For LiH (rock salt), the share of Li replaced by Na giving a density of 0.837 g/cm³, within 0.030 g/cm³, was sought. The runs used PBEsol in VASP. Runs were available for 0, 25, 50, 75 and 100 %, and only for these.

The search began at 50 %, which gave 1.195 g/cm³. Since the result was too high and a single run gave no direction, a second run followed at 75 %. The result was 1.331 g/cm³.

Going the other way, the next run at 25 % gave 1.036 g/cm³. The step had been in the right direction but too short. The next run, at 0 %, went further and gave 0.841 g/cm³. Since this met the target within the tolerance, the search was complete after four runs.